Candidates are 15 crystals of four elements. Want formation energy at −1.7462 eV/atom, within 0.0900 eV/atom. PBE in GPAW, one at a time.

Below is the mean nearest-neighbour distance for every candidate, taken from earlier calculations.

```
candidate     structure  mean nearest-neighbour distance (Å)
BaV2PbSe6         P-6m2                                 2.70
Sr2HfSnO6         Fm-3m                                 2.23
GaCd2CuSe4           Cm                                 2.51
HfTi2CN2           P3m1                                 2.17
NbPbAsO6           P312                                 1.97
YAl3PN3              Cm                                 1.99
TiWCN               R3m                                 2.14
K4BiSbO5           Amm2                                 2.28
Sr2ScBiO6        P4/mmm                                 2.21
SiGe2SnO8          C2/c                                 1.86
MgZn2Cd3O6           Cm                                 2.06
NbNiRuSi2         I-4m2                                 2.43
Ba2Zr2Te3Se3      P-6m2                                 2.97
SnPbTeS            Pmmn                                 2.99
BaSc2SnO6           R32                                 2.06
```

Among crystals of four elements, earlier results link a larger mean nearest-neighbour distance to a higher formation energy in most cases. The choice follows this.

First candidate: SnPbTeS. Formation energy: −0.3818 eV/atom. Too high. Next comes NbNiRuSi2, whose mean nearest-neighbour distance is smaller at 2.43 Å. Its result is −0.4835 eV/atom. Over target, so smaller mean nearest-neighbour distance next. Candidate SiGe2SnO8, mean nearest-neighbour distance 1.86 Å. Result: −1.7843 eV/atom. That matches the target of −1.7462 eV/atom. This is the crystal we looked for.